# Finding a crystal with a chosen defect formation energy among gallium vacancies

The task is to find, among 8 gallium vacancies, a crystal with a defect formation energy of 6.0 eV to within 0.2 eV. Each candidate is calculated in turn with PBEsol in VASP.

The outward shift of the neighbours of each candidate is known from earlier calculations and is listed in the following table.

| candidate | crystal structure | defect | mean outward shift of neighbours (Å) |
|---|---|---|---|
| Ga4InSb5 | R3m | Ga vacancy (site 3 of 4), cell of 29 atoms | -0.339 |
| ScGa2InO6 | P-3m1 | Ga vacancy, cell of 29 atoms | 0.120 |
| MgGaInO4 | R3m | Ga vacancy, cell of 27 atoms | 0.144 |
| AlGa2InAsP3 | Pm | Ga vacancy (next to 4 P), cell of 31 atoms | -0.162 |
| Ga3InO6 | R3 | Ga vacancy (site 2 of 3), cell of 39 atoms | 0.170 |
| AlGa2AsP2 | Cm | Ga vacancy (next to 2 As and 2 P), cell of 35 atoms | -0.215 |
| GaIn3As3P | R3m | Ga vacancy, cell of 31 atoms | -0.183 |
| Ga4GeO8 | C2/m | Ga vacancy (6-fold site), cell of 25 atoms | 0.150 |

Among gallium vacancies, a larger outward shift of the neighbours has mostly gone with a higher defect formation energy in earlier results, which helped direct the search.

The first calculation, for the Ga vacancy in Ga4InSb5, yields 1.9 eV.

Since the result lies below the target, we turn to a crystal with a larger outward shift of the neighbours, namely the Ga vacancy in ScGa2InO6 (0.120 Å), which yields 9.5 eV.

From the last two results, a linear estimate suggests an outward shift of the neighbours of about -0.091 Å. Among the remaining crystals, the Ga vacancy in AlGa2InAsP3 (-0.162 Å) lies nearest and gives 4.1 eV.

After three runs, no untried candidate remains with an outward shift of the neighbours between -0.162 Å and 0.120 Å, which is the interval where the results and the guiding rule place the wanted crystal. Of the crystals computed, the Ga vacancy in AlGa2InAsP3 came closest, with 4.1 eV.